Searching over biaxial strain in the (0001) plane for a target minimum direct gap in BN (P-6m2)

The task is to find the biaxial strain in the (0001) plane at which BN (P-6m2) has a minimum direct gap of 7.559 eV. A result within 0.010 eV counts. We use GLLB-SC in GPAW. Keep in mind where the structures come from. They were relaxed earlier with r2SCAN+rVV10. We can only run the calculation at a fixed set of settings. These are 0, +1, +2 and +3 %.

Run one, at +3 %, gives 7.303 eV. The first run sat at the edge of the available settings. Its result was too low, so every remaining candidate lies on one side. We try +2 % and get 7.389 eV. A linear estimate from the last two runs puts the target near 0.0 %. We take the closest setting we have, 0 %. The result is 7.562 eV. The result lies within the tolerance. The search is over after three runs.